Biaxial strain in the (100) plane and the density of SnO2 (rutile): locating a target value

We want the density of SnO2 (rutile) to be 6.94 g/cm³, within 0.01 g/cm³. The question is which biaxial strain in the (100) plane gives this. Calculations with r2SCAN in VASP answer it. The runs can be done at -2.25, -1.5, -0.75 and 0 %. No other settings are possible.

First, a run at −0.75 %. This gives 6.91 g/cm³.

We have a value that is too low. It is known that stretching a crystal usually lowers its density. This points to −2.25 % as the next setting. That run gives 6.99 g/cm³.

Draw a straight line through the last two results. It meets the target near −1.31 %. We run at −1.5 %, the closest setting. The result is 6.95 g/cm³.

The target of 6.94 g/cm³ is reached within the tolerance. The search ends after three runs.